Finding the isotropic strain at which CuCrO2 (R-3m) reaches a target volume per atom

Using PBEsol in the unnamed code, we search for the isotropic strain at which the volume per atom of CuCrO2 (R-3m) equals 11.2 Å³ to within 0.1 Å³. We should keep in mind that runs are possible only at -2.53, -1.4, -0.9, 0 and +1.64 %.

Starting at 0 %, we obtain 10.7 Å³. We know that a stretched lattice has more volume per atom. With the current value too low, this points us toward +1.64 %, and the run there gives 11.3 Å³.

Since this is within the tolerance of the target, the search ends at this point. To reach exactly 11.2 Å³, interpolation between the runs indicates a setting of about +1.367 %.